Target for this series: a minimum direct gap of 3.028 eV for AlBN2 (P-3m1), within 0.040 eV, by adjusting the pressure. Calculations are done with HSE06@PBE in GPAW 26.7.0. Structural relaxation was carried out separately, with PBE+D3(BJ), before the present calculations. Calculations could be carried out only at the following settings: 0, 1.5, 3, 4.5 and 6 GPa.

The first run, at 4.5 GPa, gave 2.961 eV.

The value falls short of the target, and one run alone does not indicate the direction. A second run at 1.5 GPa gave 3.320 eV.

The target is enclosed by the runs at 1.5 GPa and 4.5 GPa. A run at 3 GPa, which lies between them, gave 3.141 eV.

No available setting gives a result within the tolerance. The two settings on either side of the target of 3.028 eV are 3 GPa and 4.5 GPa, and the closer of them is 4.5 GPa, which gave 2.961 eV. Linear interpolation between their results indicates a setting of about 3.9 GPa.